The question here is at which biaxial strain in the (11-20) plane the volume per atom of MgZn3O4 (P3m1) reaches 12.157 Å³, within 0.030 Å³. We answer it with PET-OMat-S calculations in UPET 0.3.1. Runs can be done at -2.4, -1.2, 0, +1.2 and +2.4 %, but not at any setting in between or beyond.

Our starting point is -1.2 %, which gives 12.220 Å³. The current result is too high. Given that stretching a crystal usually gives it more volume, the setting -2.4 % is the sensible next step, and it yields 12.084 Å³. The search ends without a match. The neighbouring settings -2.4 % and -1.2 % give results on either side of 12.157 Å³, and neither falls within the tolerance. Closest is -1.2 %, at 12.220 Å³. Drawing a straight line between them puts the target at roughly -1.8 %.